At which biaxial strain in the (0001) plane does Al2AsP (R3m) have a volume per atom of 21.542 Å³? A deviation of up to 0.070 Å³ is accepted. The search uses LDA calculations run in GPAW. The set of accessible settings is limited to -2.4, -1.2, 0, +1.2 and +2.4 %.

A first run at 0 % gives 21.203 Å³.

Status: the value is too low. Known relation: stretching a crystal usually gives it more volume. Next setting: +1.2 %. Result: 21.574 Å³.

The target of 21.542 Å³ is met within the tolerance. The search stops here.